### AlCuO2 (P6_3/mmc): steering its minimum direct gap with the biaxial strain in the (0001) plane

At which biaxial strain in the (0001) plane does the minimum direct gap of AlCuO2 (P6_3/mmc) reach 4.844 eV, to within 0.006 eV? Calculations with PBE0 in the unnamed plane-wave code answer the question. The atomic positions and cell shapes were taken from PBEsol relaxations done beforehand. The available runs cover -1.2, 0, +1.2 and +2.4 % and nothing in between.

Starting from 0 %, the calculation gives 4.765 eV.

To see which way the value moves after a first result that is too low, we add a run at +2.4 % and obtain 4.841 eV.

This lies close enough to the target to end the search.